Using revPBE+D3(BJ) in CP2K, we search for the biaxial strain in the (0001) plane at which the band gap of Cd2TeSe (R3m) equals 0.25 eV, give or take 0.01 eV. Calculations are available only at -2, -1, 0, +1 and +2 %, so the answer has to be one of these settings.

The search opens with a run at 0 %, which gives 0.32 eV. This is too high, and a single run does not tell us which way to move, so a second run is made at +1 %. It gives 0.36 eV. Fitting a straight line to the last two runs puts the target at about −1.8 %. We take −2 %, as close as we can get, and find 0.25 eV. This is within the tolerance, so the search ends here.